We look for a crystal among 12 crystals of space group I-42m that contain sulfur whose minimum optical phonon frequency is 79.38 cm⁻¹, to within 2.00 cm⁻¹. Each candidate is calculated separately with PBEsol, using the unnamed plane-wave code.

We already know the mean atomic mass of all candidates, as listed here.

| candidate | mean atomic mass (u) |
|---|---|
| MgCu2SnS4 | 49.79 |
| Be2InCuS4 | 40.58 |
| Cu2ZnSnS4 | 54.93 |
| Li3PS4 | 22.50 |
| MgCd3S4 | 61.22 |
| Zn2GaCuS4 | 49.03 |
| KMg2InS4 | 41.35 |
| Zn2InCuS4 | 54.67 |
| SrCu2SiS4 | 46.38 |
| Mg2InCuS4 | 44.40 |
| KMg2GaS4 | 35.71 |
| Be2GaCuS4 | 34.94 |

The choice is guided by earlier results for crystals of space group I-42m that contain sulfur. In those, crystals with a higher mean atomic mass mostly show a lower minimum optical phonon frequency. We begin with Zn2GaCuS4. Result: 86.17 cm⁻¹. That is too high, so a crystal with a higher mean atomic mass is next: Zn2InCuS4, with a mean atomic mass of 54.67 u. It gives 81.21 cm⁻¹. Hence this crystal is the one we set out to find, and the search ends.